# Locating a target value of minimum direct gap among crystals that contain lanthanum

We sought, among 10 crystals that contain lanthanum, a crystal with a minimum direct gap of 4.12 eV, within 0.10 eV. The minimum direct gap was calculated for one candidate at a time with vdW-DF-cx in SIESTA. Prior to these calculations, the geometries were optimised with PBE. The table below lists the candidates together with their mean atomic mass, which is known in advance.

```
candidate  structure  mean atomic mass (u)
La3YO6           R-3                 60.16
La3LuO6          R-3                 68.77
La2ZrS2N2      P-6m2                 65.88
La4Te3N2        Pnnm                107.38
La2HfPbO6        R-3                 75.95
RbKLa2Te4       C2/m                114.10
La3AlO6          R-3                 53.97
LaSc2GaO6         R3                 39.45
La4S3N2         Pnnm                 75.54
La3TaO7         Cmmm                 64.52
```

For crystals that contain lanthanum, earlier calculations indicate that the minimum direct gap is mostly smaller where the mean atomic mass is higher. This relation informed the order in which candidates were examined.

The calculation for La3TaO7, the first candidate, gives 3.66 eV. Since the result is too low, a candidate with a lower mean atomic mass was selected, namely La3YO6 (60.16 u), which gives 3.87 eV. This is too low, so a crystal with a lower mean atomic mass was chosen next: La3AlO6, with a mean atomic mass of 53.97 u. It gives 3.90 eV. Being below the target, this result points to a lower mean atomic mass. LaSc2GaO6, with 39.45 u, was therefore calculated next and gives 4.36 eV. After four runs, the search was stopped without a match. On the basis of the results obtained and the rule used to guide the search, the crystal sought should have a mean atomic mass between 39.45 u and 53.97 u, but none of the untried candidates falls within this range. The closest value found was that of La3AlO6, at 3.90 eV.